## Selection from crystals of space group P-3m1 on the basis of maximum zone-centre phonon frequency without LO shift

Among 10 crystals of space group P-3m1, the one with a maximum zone-centre phonon frequency without LO shift of 668.2 cm⁻¹, within 100.0 cm⁻¹, was sought. The maximum zone-centre phonon frequency without LO shift was calculated for one candidate at a time at the PBE+D3(BJ) level with VASP.

For each candidate, the volume per atom obtained in earlier calculations is summarized in the table below.

```json
[
  {"candidate": "HfPt2Se6", "volume per atom (Å³)": 21.53},
  {"candidate": "La2O3", "volume per atom (Å³)": 16.22},
  {"candidate": "Pd3P2S8", "volume per atom (Å³)": 22.29},
  {"candidate": "MoTeSe", "volume per atom (Å³)": 21.88},
  {"candidate": "ZrPtSe4", "volume per atom (Å³)": 22.24},
  {"candidate": "MgH2O2", "volume per atom (Å³)": 7.88},
  {"candidate": "Zr3HfSe8", "volume per atom (Å³)": 24.34},
  {"candidate": "CaH2O2", "volume per atom (Å³)": 10.61},
  {"candidate": "TiSnS4", "volume per atom (Å³)": 20.43},
  {"candidate": "PtSnS4", "volume per atom (Å³)": 20.09}
]
```

The choice of the next candidate was based on earlier results for crystals of space group P-3m1, according to which a larger volume per atom is mostly accompanied by a lower maximum zone-centre phonon frequency without LO shift.

The calculation for Zr3HfSe8, chosen as the first candidate, yielded 255.5 cm⁻¹.

As the value was too low, Pd3P2S8 was taken next because of its smaller volume per atom of 22.29 Å³. A value of 700.6 cm⁻¹ was obtained.

Agreement within the tolerance was thereby obtained, and the search among the crystals was ended after two runs.